Target: Debye temperature of 728.13 K, within 10.00 K, among 12 crystals that contain tantalum. Method PBEsol, program VASP, one candidate per run. The mean atomic mass, already known, is listed for each candidate:

```
candidate           mean atomic mass (u)
TaCoRu2 (P4/mmm)                  110.51
TaW2B6 (R-3m)                      68.17
Ta2NbB6 (R-3m)                     57.74
ZrTa2B6 (R-3m)                     57.55
TaCo3 (Cu3Au type)                 89.44
Zr2TaC3 (I4/mmm)                   66.57
TaP (rock salt)                   105.96
HfTa (Cmmm)                       179.72
LuScTa2O8 (P2)                     59.15
TaNb3P4 (C2)                       72.95
TiTaN (P3m1)                       80.94
HfTaC2 (P-3m1)                     95.87
```

In earlier results for crystals that contain tantalum, the Debye temperature is mostly lower where the mean atomic mass is higher. This was taken as a guide for the search among crystals that contain tantalum.

For TaCoRu2, taken first, the Debye temperature is found to be 444.76 K. Too low. Next is ZrTa2B6, whose mean atomic mass is lower (57.55 u). Result: 735.48 K. The crystal sought is therefore this one. No further candidates were examined.